Which of the crystals that contain tungsten meets a target density of states near the Fermi level

The aim is to find, among 11 crystals that contain tungsten, one with a density of states near the Fermi level of 0.431 states/eV per atom, give or take 0.020 states/eV per atom. Candidates are calculated one by one with TM in VASP. Here is the mean nearest-neighbour distance for each candidate, taken from earlier calculations.

| candidate | mean nearest-neighbour distance (Å) |
|---|---|
| WMoN2 (P-6m2) | 2.1745 |
| Nb2W (I4/mmm) | 2.7861 |
| Rb2WCl6 (Fm-3m) | 2.6149 |
| Cr3W2N5 (P-6m2) | 2.0794 |
| LaWO4 (Cmmm) | 2.0339 |
| W6Si2Ge (P-62m) | 2.5779 |
| VWB2 (Amm2) | 2.0492 |
| W2C (P-31m) | 2.0966 |
| W2Si (P-31m) | 2.4424 |
| V3WSi2 (Fmm2) | 2.4598 |
| Ta2WMoC4 (Pmm2) | 2.2159 |

Earlier results for crystals that contain tungsten show that those with a larger mean nearest-neighbour distance mostly have a higher density of states near the Fermi level, which helps guide the choice.

The first candidate is V3WSi2, with a density of states near the Fermi level of 0.994 states/eV per atom. That is too high, so a crystal with a smaller mean nearest-neighbour distance is next: VWB2, whose mean nearest-neighbour distance is 2.0492 Å. It gives 0.439 states/eV per atom. That matches 0.431 states/eV per atom closely enough, so this crystal is the one.